# Screening crystals of three elements for one particular Debye temperature

Here are 13 crystals of three elements. We want one whose Debye temperature comes to 340.53 K, within 20.00 K. Candidates are calculated one after another with PET-OMAD-S in UPET. The following table lists the known mean atomic mass of each candidate:

| candidate | mean atomic mass (u) |
|---|---|
| Ti6Ga2B (P-62m) | 48.6 |
| TiNb2N3 (Cmcm) | 45.9 |
| YInN2 (P2_1/m) | 57.9 |
| CaPbTe2 (P4/mmm) | 125.6 |
| InAu2Sn (P-6m2) | 156.9 |
| YAlN2 (Ima2) | 36.0 |
| InPd2Bi (Pmn2_1) | 134.2 |
| Cu4BrCl3 (P-43m) | 55.1 |
| LiBeP (P4/nmm) | 15.6 |
| Cs3BrCl2 (P-3m1) | 91.6 |
| LuAsO4 (I4_1/amd) | 52.3 |
| NbPt2Si3 (Pmc2_1) | 94.6 |
| Co3NiSi4 (R3) | 43.5 |

For crystals of three elements, the mean atomic mass and the Debye temperature tend to move in opposite directions. Earlier results show that a higher mean atomic mass mostly means a lower Debye temperature. The search follows that hint.

Starting with Ti6Ga2B, we get 484.73 K. The result is too high. The next pick is NbPt2Si3, with a higher mean atomic mass of 94.6 u. It returns 391.62 K. A linear estimate from the last two results points to a mean atomic mass near 119.8 u. The closest remaining candidate is CaPbTe2, with 125.6 u. Its result is 191.21 K. What the search needed was a crystal with a mean atomic mass between 94.6 u and 125.6 u. Both the results so far and the rule guiding the search point to that range. Among the candidates not yet tried, none lies inside it. NbPt2Si3 came nearest, with 391.62 K.